For Co2Ni2Cu (R-3m), the strain normal to the plane should come to 0.8 %, within 0.2 %, and the task is to find the biaxial strain in the (0001) plane that does this. Calculations are made with PET-OMat-S in UPET. For reference, the settings that can be run are -3, -1.5, +1.5 and +3 %. Values in between cannot be computed directly.

First run: at −3 %, the value is 1.8 %.

The value so far is too high. Since a crystal that is stretched in a plane usually gets thinner across it, the next run moves to +1.5 %, which gives −0.9 %.

The straight line through the two latest points crosses the target at roughly −1.3 %. At −1.5 %, the nearest setting, the value is 0.9 %.

The target of 0.8 % is now met within the tolerance, so the search ends after three runs.